## Searching films with (010) faces for a given band gap

Find, among 10 films with (010) faces, one with a band gap of 2.2 eV within 0.1 eV. Each candidate is calculated in turn with r2SCAN+D3(BJ)-ATM in the unnamed plane-wave code.

Below, mean nearest-neighbour distance for each candidate, taken from earlier calculations.

| candidate | crystal structure | film | mean nearest-neighbour distance (Å) |
|---|---|---|---|
| TaNbO5(010) | P2_1/m | 7.7 Å | 1.857 |
| BaZnF4(010) | Cmc2_1 | 14.6 Å | 2.096 |
| ZnHg2Te2Se(010) | – | 13 Å, Se at the surface | 2.596 |
| Na2LiRh3O6(010) | C2/m | 14.1 Å | 2.076 |
| La5As4P(010) | Immm | 6.1 Å | 2.959 |
| Ga2O3(010) | Pbcn | 10.0 Å | 1.905 |
| Mg3Cd2O5(010) | Immm | 8.9 Å | 2.146 |
| Nb2AsP(010) | Pc | 4.8 Å | 2.514 |
| Sc2TaNbO8(010) | Cmmm | 6.9 Å | 1.959 |
| Al2Cu(010) | Cmcm | 5.8 Å | 2.604 |

For films with (010) faces, earlier results show that those with a larger mean nearest-neighbour distance mostly have a smaller band gap, so the choice follows mean nearest-neighbour distance. Candidate 1 is Sc2TaNbO8(010), which gives 3.5 eV. To bring the value down, we choose a larger mean nearest-neighbour distance. Mg3Cd2O5(010) has 2.146 Å and gives 2.2 eV. This crystal meets the tolerance and ends the search.